Target: a linear thermal expansion coefficient at 300 K of 7.26 ×10⁻⁶/K ± 0.05 ×10⁻⁶/K for NbAs (I4_1md). Runs with PET-OMAD-S in UPET 0.3.1 vary the pressure until the target is met. Runs are possible only at 0, 2.5, 5 and 10 GPa.

The first try uses 2.5 GPa and yields 7.47 ×10⁻⁶/K. The value is too high. To learn which way it moves, we run at 0 GPa as well and obtain 7.63 ×10⁻⁶/K. By a straight line through the two latest runs, the target falls at about 5.8 GPa. The closest setting, 5 GPa, yields 7.26 ×10⁻⁶/K. The value falls within the tolerance. No further run is needed.